The biaxial strain in the (0001) plane at which SnS2 (CdI2 type) reaches a target minimum optical phonon frequency

For SnS2 (CdI2 type), we search for the biaxial strain in the (0001) plane that gives a minimum optical phonon frequency of 204.73 cm⁻¹ within 0.40 cm⁻¹. The calculations use PBE+D3(BJ) in GPAW 26.7.0. The available settings are -1, -0.5, 0, +0.5 and +1 %, and no others.

The first run, at +0.5 %, gives 200.71 cm⁻¹. Since the result is too low and one run does not fix the direction, a second run follows at +1 %. It gives 198.58 cm⁻¹. From a linear estimate through the last two runs, the target lies at about −0.44 %. The closest setting we can use is −0.5 %, which gives 204.85 cm⁻¹. With this value inside the tolerance, no further run is needed.

The runs described so far appear in the following table in the order of their completion.

\begin{tabular}{lr}
\hline
strain (\%) & min. optical phonon at Γ (cm⁻¹) \\
\hline
0.5 & 200.71 \\
1 & 198.58 \\
-0.5 & 204.85 \\
\hline
\end{tabular}